**A wanted in-plane stress for Mg2ZnO3 (Immm), reached by changing the biaxial strain in the (010) plane**

Search over biaxial strain in the (010) plane for Mg2ZnO3 (Immm). Target in-plane stress: -7.8 GPa within 0.7 GPa. Each run is a rigid-ion Morse calculation in LAMMPS 22 Jul 2025. The choice is limited to -2, -1, +1 and +2 %. Runs at other settings are not possible.

First setting +2 %. The value comes out as 5.7 GPa. More stretching needs more tensile stress. The value so far is too high. So +1 % is tried next. It gives 3.1 GPa. The last two points on a straight line give about -3.2 % for the target. The run goes to -2 %, the nearest option, and gives -7.7 GPa. The value is within the tolerance. The target was -7.8 GPa. Runs made: three runs.